This section identifies which of 13 crystals of space group Pm reaches a volume per atom of 12.94 Å³ to within 0.70 Å³. Each candidate is calculated in turn with PBE in VASP. For each candidate, the mean atomic mass is available in advance, as listed below.

| candidate | mean atomic mass (u) |
|---|---|
| Cd8Te3Se2S3 | 96.01 |
| MgCuO2 | 29.96 |
| Si3Sn4C | 71.39 |
| HfTi2NbO8 | 41.26 |
| HfNb3Si4 | 71.19 |
| Ge2SiN4 | 32.77 |
| GaSbAsP | 74.34 |
| CsRbP2H4O8 | 25.77 |
| Si3P2N2 | 24.89 |
| LuSc3Mn4Si4 | 53.49 |
| TiPt2IrSi4 | 92.82 |
| Mg3Zn4CdO8 | 35.93 |
| Al2Ga5In3Sb10 | 98.23 |

The choice of candidates follows a trend from earlier results for crystals of space group Pm: a higher mean atomic mass mostly comes with a larger volume per atom.

Ge2SiN4 is calculated first and gives a volume per atom of 11.97 Å³. Since the result falls short of the target, the next candidate has a higher mean atomic mass. This is Mg3Zn4CdO8 (35.93 u), which gives 12.83 Å³. This crystal meets the target, and no further candidates are examined.